Using MS2 in VASP, the volume per atom is calculated candidate by candidate until one of the 9 crystals with the half-Heusler structure comes within 0.3 Å³ of 13.5 Å³. Below, each candidate is shown with its mean atomic mass, which is available in advance.

```
candidate  mean atomic mass (u)
ZrPtSn                    135.0
HfCoSi                     88.5
AlCuIr                     94.2
CoNiSi                     48.6
CoMoSi                     61.0
AlCoCu                     49.8
CoSiGe                     53.2
AlCuRu                     63.9
ZrPdSn                    105.5
```

Guided by earlier results for crystals with the half-Heusler structure, the search assumes that a higher mean atomic mass mostly means a larger volume per atom.

First in line is CoNiSi, with a volume per atom of 12.3 Å³. Too low. The search turns to CoMoSi, whose mean atomic mass of 61.0 u is higher, and finds 13.9 Å³. Following a straight line through the previous two results, a mean atomic mass of about 57.9 u should hit the target. The candidate nearest to that is CoSiGe (53.2 u), giving 13.4 Å³. The search ends here, since this crystal meets the target of 13.5 Å³.